I want the share of P replaced by As at which InP (zinc blende) has a band gap of 0.344 eV, to within 0.040 eV. To find it, I run r2SCAN calculations in GPAW. Runs are only possible at 0, 25, 50 and 75 %.

Starting at 0 %, I get 1.030 eV. Starting from the extreme setting gave a value that is too high, so I move inward to 25 %. The result is 0.779 eV.

I draw a straight line through the last two results. It meets the target near 68 %, so I run at 75 %, the closest setting, and get 0.320 eV. With this I have met the target of 0.344 eV after three runs.

For reference, here are all the runs described above, in the order they were carried out.

```
share replaced (%)  band gap (eV)
0                           1.030
25                          0.779
75                          0.320
```